Finding the pressure at which ReSnTe2Se2 (Pm) reaches a target lattice parameter c

The task is to find the pressure at which ReSnTe2Se2 (Pm) has a lattice parameter c of 7.2265 Å, to within 0.0030 Å. Calculations with r2SCAN+rVV10, performed in VASP 6.6.1, provide the answer. Calculations can be carried out only at the following settings: 0, 1.5, 3 and 4.5 GPa.

We begin at 0 GPa and obtain 7.2861 Å. The value obtained so far is too high. Since pressure usually shortens the lattice parameters, the next run uses 1.5 GPa, which gives 7.2655 Å. According to a straight line through the last two points, the target lies at roughly 4.3 GPa. At 4.5 GPa, the nearest available setting, the value is 7.2280 Å. With this value the target of 7.2265 Å is met within the tolerance, and the search is finished.